## Setting the volume per atom of Pb3SeS2 (I4/mmm) by varying the biaxial strain in the (001) plane

The aim is a volume per atom of 29.23 Å³ for Pb3SeS2 (I4/mmm), within 0.06 Å³. The biaxial strain in the (001) plane required is searched for with PBE in Quantum ESPRESSO. No settings other than 0, +0.8, +1.6 and +2.4 % were considered in the runs.

A first run at 0 % gives 28.06 Å³.

It is known that stretching a crystal usually gives it more volume. As the current value is too low, +1.6 % is run next and gives 28.85 Å³.

From the last two runs, a straight line suggests about +2.37 %. The closest setting available is +2.4 %, which yields 29.25 Å³.

This meets the target: at +2.4 %, 29.25 Å³ is obtained, after three runs in all.